At which thickness of a film with (001) faces does the density of states near the Fermi level of W2MoSi6 (Immm) reach 0.9 states/eV per atom, within 0.1 states/eV per atom? Calculations with PBE in Quantum ESPRESSO answer this. Runs are possible only at 4.8, 9.7, 14.5 and 19.4 Å.

The search starts at 19.4 Å. The result is 0.3 states/eV per atom.

The first run used a setting at one end of the range. Its value was too low. Only settings on one side remain. The next run uses 14.5 Å. It gives 0.4 states/eV per atom.

The step helped but did not reach the target. A further step to 9.7 Å gives 0.5 states/eV per atom.

The result is still short of the target, though it moved the right way. The next run, at 4.8 Å, gives 0.9 states/eV per atom.

This matches the target of 0.9 states/eV per atom within the tolerance. The search stops here.